### Searching crystals that contain niobium for a target formation energy

Among 10 crystals that contain niobium, the crystal with a formation energy of -0.4377 eV/atom, within 0.0900 eV/atom, was searched for by calculating candidates individually with PBE in VASP. The table below gives the mean nearest-neighbour distance of every candidate as known from previous calculations.

| candidate | mean nearest-neighbour distance (Å) |
|---|---|
| NbAlRu2 (P4/mmm) | 2.6682 |
| HfNbSi4 (Amm2) | 2.5504 |
| TiTaNbNi9 (P4mm) | 2.5731 |
| TaNbRu2 (P4/mmm) | 2.7250 |
| NaLiNbPS6 (R3) | 2.2068 |
| SrLiLaNb3O9 (P3m1) | 2.1215 |
| KNbO3 (R-3) | 2.0664 |
| Nb6HgSn (Pm-3) | 2.7202 |
| NaNbO3 (cubic perovskite) | 2.1515 |
| Nb4CN3 (Pm) | 2.0602 |

Earlier data for crystals that contain niobium suggest that the mean nearest-neighbour distance and the formation energy vary together: where the mean nearest-neighbour distance is larger, the formation energy is mostly higher as well. The choice of candidates followed this pattern.

We began with TiTaNbNi9, for which the formation energy was calculated to be -0.2729 eV/atom. Since the value was too high, HfNbSi4 was calculated next, its mean nearest-neighbour distance of 2.5504 Å being smaller. The result was -0.4706 eV/atom. As the value lies within the tolerance, this is the crystal sought, found after two runs.